The aim here is to find the pressure at which Y2Br3N (Ibam) attains a lattice parameter b of 13.14 Å, to within 0.01 Å. The answer comes from calculations with PBEsol, run in VASP 6.6.1. Calculations are available only at the following settings: 0, 1.5, 3 and 4.5 GPa.

A first calculation at 0 GPa yields 13.35 Å. It is well established that pressure usually shortens the lattice parameters. As the current result was too high, the setting 3 GPa was the sensible next choice, and it returned 13.14 Å. This meets the target within the tolerance, and two runs were needed in all.